Among 16 films that contain tungsten, which one has a surface energy of 1.666 J/m² to within 0.100 J/m²? We calculate the surface energy with PBEsol in VASP 6.6.1, taking one candidate at a time. The following table gives the mean nearest-neighbour distance for each candidate. All values come from earlier calculations.

| candidate | crystal structure | film | mean nearest-neighbour distance (Å) |
|---|---|---|---|
| TiWO4(100) | I-4m2 | 7.8 Å | 1.890 |
| IrWO5(010) | Amm2 | 9.8 Å | 1.880 |
| Ir3W(0001) | P6_3/mmc | 11.0 Å | 2.639 |
| WMo4(010) | Fmmm | 8.9 Å | 2.650 |
| TaW(100) | C2/m | 16.0 Å | 2.705 |
| TaWN2(11-20) | P3m1 | 4.5 Å | 1.994 |
| NbWO4(010) | Cmmm | 14.1 Å | 1.963 |
| WP2(010) | Cmc2_1 | 16.7 Å | 2.272 |
| NbWMoSi6(100) | Fmm2 | 6.8 Å | 2.558 |
| IrWO4(001) | P2_1/c | 5.2 Å | 1.883 |
| ZrWTe8(100) | P422 | 13.0 Å | 2.837 |
| WP(100) | I4_1md | 6.4 Å | 2.380 |
| WSi2(101) | I4/mmm | 5.9 Å | 2.535 |
| W2Mo(001) | I4/mmm | 9.5 Å | 2.646 |
| HfWCN(11-20) | P3m1 | 7.4 Å | 2.099 |
| W3Mo2(110) | C2/m | 8.4 Å | 2.586 |

We know from earlier results that, within films that contain tungsten, a larger mean nearest-neighbour distance usually comes with a higher surface energy, and we let this guide the choice.

We begin with WP(100), whose surface energy comes out at 2.533 J/m². The result lies above the target, and we therefore turn to a crystal with a smaller mean nearest-neighbour distance: HfWCN(11-20), whose mean nearest-neighbour distance is 2.099 Å. It gives 3.055 J/m². Here the rule of thumb fails, since HfWCN(11-20) lies further from the target than before. Other factors besides the mean nearest-neighbour distance play a part, and the search continues. We are above the target, so a crystal with a smaller mean nearest-neighbour distance comes next. For IrWO5(010), with 1.880 Å, the value is 0.849 J/m². From a straight line through the two latest results, the target should be near a mean nearest-neighbour distance of 1.961 Å. The nearest candidate left is NbWO4(010), at 1.963 Å, with a result of 1.202 J/m². The linear estimate from the last two results is a mean nearest-neighbour distance of about 2.072 Å. Among the remaining crystals, TaWN2(11-20), with 1.994 Å, is nearest, and its value is 1.589 J/m². The result agrees with the target within the tolerance, so the search ends with this crystal.